# Search among crystals of three elements for a target maximum zone-centre phonon frequency without LO shift

A search was made among 12 crystals of three elements for a maximum zone-centre phonon frequency without LO shift of 375.5 cm⁻¹, within 20.0 cm⁻¹, with each candidate calculated in turn using PET-OMAD-S in UPET 0.3.1.

Previously calculated values of the bulk modulus for the candidates were as follows.

```
candidate  structure  bulk modulus (GPa)
Al3Rh2Ir        Cmmm               203.0
WMo3N4          P2/m               352.2
ScCu2Si2      I4/mmm               122.7
Zr4AlSn        P-6m2               105.0
YInN2           C2/m               165.1
Cd4TeSe3       P-43m                47.5
Ge3SnSe4        C2/m                53.1
Zr3Ge3N8        R-3m               208.3
TaNb5As6       P-6m2               155.1
Si2Ge2Sn         R3m                64.8
GaAl3N4        P-4m2               191.3
TiSn5N8        F-43m               185.1
```

Earlier results for crystals of three elements showed that those with a higher bulk modulus mostly had a higher maximum zone-centre phonon frequency without LO shift, and this guided the choice of candidates. The first candidate was Ge3SnSe4, whose maximum zone-centre phonon frequency without LO shift came out as 161.9 cm⁻¹. To raise the result, a candidate with a higher bulk modulus was selected, namely TaNb5As6 (155.1 GPa). It gave 278.7 cm⁻¹. A straight line through the last two results put the target at a bulk modulus of about 239.6 GPa. Of the candidates left, Zr3Ge3N8 came nearest, at 208.3 GPa, and it gave 770.8 cm⁻¹. By a linear estimate from the two latest results, the target corresponds to a bulk modulus of about 165.6 GPa. The closest remaining candidate, YInN2 at 165.1 GPa, yielded 591.1 cm⁻¹. After four runs, the search was closed without a result. The rule that guided it, applied to the values already obtained, called for a bulk modulus between 155.1 GPa and 165.1 GPa. No candidate that remained untried fell within these bounds, and the nearest value found was 278.7 cm⁻¹, for TaNb5As6.